Adjustment of pressure to meet a volume per atom specification for NbNiSi (half-Heusler)

To find the pressure that brings the volume per atom of NbNiSi (half-Heusler) to 14.405 Å³ (within 0.020 Å³), a series of PET-OMAD-S calculations was run in UPET. Runs are available only at 0, 1.5, 3, 4.5 and 6 GPa.

Starting at 1.5 GPa yields 14.619 Å³. At this stage the value is too high. Given that pressure lowers the volume per atom, 3 GPa is the setting to try. It returns 14.502 Å³.

A straight line through the last two runs reaches the target at about 4.2 GPa. The nearest available setting is 4.5 GPa, which gives 14.392 Å³. That is within tolerance of the target, so the search stops here.